Using HSE06 in VASP, calculate the ionisation energy of 9 films that contain oxygen one by one until one comes to 4.322 eV within 0.100 eV.

The candidates and their band gaps, known from earlier runs:

<table>
<tr><th>candidate</th><th>crystal structure</th><th>film</th><th>band gap (eV)</th></tr>
<tr><td>Ba2Cu2O3(100)</td><td>C2/m</td><td>6.5 Å</td><td>3.06</td></tr>
<tr><td>CaO2(010)</td><td>C2/c</td><td>8.9 Å</td><td>3.18</td></tr>
<tr><td>ScTaO4(110)</td><td>P2/c</td><td>11.0 Å</td><td>4.88</td></tr>
<tr><td>Ba4P2O(110)</td><td>Cmce</td><td>16.2 Å</td><td>1.50</td></tr>
<tr><td>Li2O(010)</td><td>Pnma</td><td>4.6 Å</td><td>3.67</td></tr>
<tr><td>TeO2(100)</td><td>P2_12_12_1</td><td>10.7 Å</td><td>3.93</td></tr>
<tr><td>Li3AlGa2O6(010)</td><td>Cm</td><td>13.8 Å</td><td>3.29</td></tr>
<tr><td>MgTiO3(11-20)</td><td>R3c</td><td>10.1 Å</td><td>4.55</td></tr>
<tr><td>Ga2O3(100)</td><td>Pbcn</td><td>11.0 Å</td><td>4.05</td></tr>
</table>

In earlier results for films that contain oxygen, a higher ionisation energy was mostly found together with a larger band gap. This steers the choice. Run 1: ScTaO4(110), with an ionisation energy of 7.482 eV. The value is too high, so the next pick has a smaller band gap. Li3AlGa2O6(010), with 3.29 eV, gives 6.938 eV. Result above target. Next candidate Ba4P2O(110), whose band gap of 1.50 eV is smaller. It gives 2.809 eV. The value is too low, so the next pick has a larger band gap. Ba2Cu2O3(100), with 3.06 eV, gives 4.357 eV. This crystal meets the target of 4.322 eV. Search ended after four runs.